Setting the uniaxial stress of HfSnO4 (P-42_1m) by strain along [110] under uniaxial stress

Calculations with SevenNet-0 in SevenNet 0.13.0 are used to locate the strain along [110] under uniaxial stress at which the uniaxial stress of HfSnO4 (P-42_1m) equals −9.9 GPa to within 0.9 GPa. Runs are available only at -3, -1.5, +1.5 and +3 %.

A first calculation at +1.5 % yields 4.5 GPa. The current value is too high, and more stretching needs more tensile stress. This points to −1.5 % as the next setting. It gives −4.9 GPa.

A linear estimate from the last two runs puts the target near −3.1 %. The closest setting available is −3 %, and it yields −10.1 GPa. This is within the tolerance, and the search ends.